# Biaxial strain in the (010) plane as a control parameter for the maximum zone-centre phonon frequency without LO shift of ZnCd2Te3 (Imm2)

It is to be determined at which biaxial strain in the (010) plane the maximum zone-centre phonon frequency without LO shift of ZnCd2Te3 (Imm2) reaches 243.4 cm⁻¹, within 0.5 cm⁻¹. This is answered by calculations with bond-order in LAMMPS 22 Jul 2025. Runs are possible at the following settings only: -3, -2, -1 and 0 %.

At -1 %, a value of 237.2 cm⁻¹ is obtained in the first run.

The result is too low, and one run does not show which way the setting should be changed. A second run is therefore made at -3 %, giving 243.2 cm⁻¹.

This result is accepted as within the tolerance, and the search is concluded.